In this example we want to find the share of Ge replaced by Sn at which the density of SiGe3S8 (C2) comes to 3.17 g/cm³, within 0.02 g/cm³. We answer this with calculations using PBE in VASP. Only 0, 33.3, 66.7 and 100 % are available as settings for the runs, and any answer must be chosen from among them.

Our first calculation, at 33.3 %, yields 2.96 g/cm³.

That lies below the target, and one run alone cannot tell us the direction. A second run at 100 % gives 3.16 g/cm³. This is close enough to 3.17 g/cm³ to count as a match, so no further runs are needed. In total we made two runs.